Calculations with LDA in ABINIT 10.8.3 were run to find the pressure that brought the band gap of SnS2 (CdI2 type) to 0.994 eV within 0.009 eV. The geometries used were taken from prior relaxations with PBE+D3(BJ). Runs were possible only at 0, 0.5, 1 and 1.5 GPa.

The first run, at 1 GPa, gave 0.865 eV. The result fell short of the target, and a single run did not show which way to go. A second run at 1.5 GPa gave 0.815 eV. A straight-line estimate through the last two results gave roughly −0.29 GPa. Rounded to the nearest available setting, 0 GPa, this yielded 0.993 eV. This was within the tolerance, and the search ended after three runs.